Which of 12 sheets that contain selenium has an electron affinity of 4.205 eV, within 0.040 eV? Candidates are calculated one after another with LDA in CP2K. The geometries used here come from an earlier relaxation with PBE+D3(BJ).

Earlier calculations give the band gap of each candidate, as listed below.

| candidate | form | band gap (eV) |
|---|---|---|
| Mo2SeS3 | 2 layers | 1.1 |
| ZrSe2 | single layer | 0.3 |
| Sc4Te3Se3 | single layer | 0.5 |
| GaSbTeSe2 | 2 layers | 0.2 |
| ZnCd3Se4 | single layer | 1.9 |
| BiSbTe2Se | 3 layers | 0.3 |
| MoSe2 | 2 layers | 1.1 |
| GaSe | 3 layers | 1.1 |
| In3TeSeS | 2 layers | 0.8 |
| As2Se3 | 3 layers | 0.9 |
| Ga3SeS2 | 3 layers | 1.3 |
| Sb2Se3 | 2 layers | 0.7 |

Earlier results for sheets that contain selenium show that those with a larger band gap mostly have a smaller electron affinity. This guides the choice among the candidates.

A first calculation, for Ga3SeS2, yields 4.357 eV.

Too high a value calls for a larger band gap. The candidate ZnCd3Se4, with 1.9 eV, is calculated next and gives 4.222 eV.

Here the crystal that was looked for is found, and no further candidates are needed.